Crystals of space group P6_3/mmc screened by mean nearest-neighbour distance

This search looked among 8 crystals of space group P6_3/mmc for one with a mean nearest-neighbour distance of 2.08 Å, within 0.03 Å. Candidates were calculated one after another using PBE in CP2K. The table below gives the known mean atomic mass of each candidate.

```json
[
  {"candidate": "BaIn2As2", "mean atomic mass (u)": 103},
  {"candidate": "TiO2", "mean atomic mass (u)": 27},
  {"candidate": "InGeB", "mean atomic mass (u)": 66},
  {"candidate": "SrAgAs", "mean atomic mass (u)": 90},
  {"candidate": "CsMgCl3", "mean atomic mass (u)": 53},
  {"candidate": "SrIn2As2", "mean atomic mass (u)": 93},
  {"candidate": "CaIn2As2", "mean atomic mass (u)": 84},
  {"candidate": "Pd2Ge", "mean atomic mass (u)": 95}
]
```

The choice of the next candidate was guided by earlier results for crystals of space group P6_3/mmc: in these, a higher mean atomic mass was mostly found together with a larger mean nearest-neighbour distance.

The search began with SrAgAs, whose mean nearest-neighbour distance came out as 2.89 Å.

Being too high, this pointed to a crystal with a lower mean atomic mass. The choice was CsMgCl3, with 53 u, and it gave 2.78 Å.

This was too high, so a crystal with a lower mean atomic mass came next: TiO2, with a mean atomic mass of 27 u. It gave 1.82 Å.

The search closed without a result. From the values obtained and the rule that guided the choice of candidates, the mean atomic mass sought lay between 27 u and 53 u. Of the candidates still untried, none fell between these limits. Among the crystals computed, TiO2 was closest, at 1.82 Å.